## Degree of spin polarisation near the Fermi level across crystals of three elements: finding a crystal with a set value

We are given 8 crystals of three elements and need one with a degree of spin polarisation near the Fermi level of 49.36 %, to within 3.00 %. Candidates are calculated one by one using rSCAN in GPAW 26.7.0. The table gives the known mean atomic mass of the candidates.

| candidate | structure | mean atomic mass (u) |
|---|---|---|
| NiReGe | half-Heusler | 106 |
| VNiSi | half-Heusler | 46 |
| NiMoSi | half-Heusler | 61 |
| NiReBi | half-Heusler | 151 |
| NbMnRu2 | Heusler | 87 |
| NiRh2Sn | Heusler | 96 |
| MnRh2Sn | Heusler | 95 |
| TiSnH6 | Fm-3m | 22 |

For crystals of three elements, a higher mean atomic mass mostly goes with a lower degree of spin polarisation near the Fermi level, as earlier results show. We use this to choose.

A first calculation on TiSnH6 returns 98.70 %. To bring the value down, NbMnRu2 is calculated (mean atomic mass 87 u, higher): 69.89 %. Too high, then. Next is NiReGe, whose mean atomic mass of 106 u is higher, and it yields 14.05 %. By a straight line through the two latest results, the target lies near a mean atomic mass of 94 u. Trying MnRh2Sn (95 u) gives 50.98 %. Here we have found the crystal in question, and no further run is needed.